The task: find, among 9 crystals of space group Cmmm that contain fluorine, a crystal whose formation energy equals -3.95 eV/atom to within 0.05 eV/atom. PET-MAD-S 1.6 calculations in UPET handle one candidate at a time. The candidates and their known mean atomic masses:

| candidate | mean atomic mass (u) |
|---|---|
| Cd2SnF6 | 50.8 |
| YAg2Te2F | 96.5 |
| CaMgF4 | 23.4 |
| ZnCdF4 | 42.3 |
| Li2YTe2F | 62.8 |
| InAsF4 | 44.3 |
| AuAsF4 | 58.0 |
| Tl6SiGeF14 | 72.4 |
| ZnHgF4 | 57.0 |

For crystals of space group Cmmm that contain fluorine, earlier results link a higher mean atomic mass mostly to a higher formation energy. We pick candidates with this in mind.

We start with Tl6SiGeF14, which gives -2.54 eV/atom.

Since the value is too high, we choose ZnCdF4, with a lower mean atomic mass of 42.3 u, and obtain -2.53 eV/atom.

With ZnCdF4, the value moves the wrong way, which shows that the mean atomic mass is not the only factor. We keep searching. Since the value is too high, we choose CaMgF4, with a lower mean atomic mass of 23.4 u, and obtain -3.98 eV/atom.

This meets the target -3.95 eV/atom, so this crystal is the one we look for. The search ends after three runs.